The question is at which pressure the maximum zone-centre phonon frequency without LO shift of AlGaPN (R3m) reaches 555 cm⁻¹, within 2 cm⁻¹. Calculations with PBEsol+D3(BJ) in SIESTA 5.4.2 provide the answer. Calculations are available only at 0, 2.5, 5 and 10 GPa, so the search is confined to these settings.

The search begins at 0 GPa, where the value is 544 cm⁻¹.

With the first run placed at one end of the range of settings and its result too low, the remaining candidates all lay on one side, and the following run, at 2.5 GPa, gave 555 cm⁻¹. That result falls within the tolerance, which brought the search to an end.